Finding the strain along [001] under uniaxial stress that gives CaF2 (fluorite) the wanted uniaxial stress

Problem: at which strain along [001] under uniaxial stress does the uniaxial stress of CaF2 (fluorite) reach 0.75 GPa, to within 0.10 GPa? We answer this with PBE+D3(BJ) calculations in GPAW. Keep in mind that calculations are available only at -1, -0.5, +0.5 and +1 %, so the answer has to be one of these settings.

The calculation at +1 % comes out at 1.40 GPa.

So far the result is too high. Recall that more stretching needs more tensile stress. Following that, we try +0.5 % next and obtain 0.70 GPa.

This meets the target of 0.75 GPa within the tolerance, so no further runs are needed.